In this exercise we look for the biaxial strain in the (11-20) plane at which Cs4CuRhC4 (P-3m1) has a volume per atom of 30.964 Å³, within 0.080 Å³. The calculations are done with PET-OMat-S in UPET. In this exercise the calculations can be carried out only at the settings 0, +1.5, +3 and +4.5 %, so the answer must be chosen from among these values.

Our first run is made at 0 %, and it gives 29.348 Å³. So far the value is too low. Since stretching a crystal usually gives it more volume, the next setting should lie on the side that corrects this, and we therefore try +1.5 %, which gives 29.841 Å³.

The straight line through the two latest runs meets the target at about +4.9 %. Taking the nearest available setting, +4.5 %, we find 30.913 Å³. This falls within the tolerance, and with it the search ends after three runs in all.

For reference, every run from this exercise is collected in the following table in the order it was carried out.

| strain (%) | volume per atom (Å³) |
|---|---|
| 0 | 29.348 |
| 1.5 | 29.841 |
| 4.5 | 30.913 |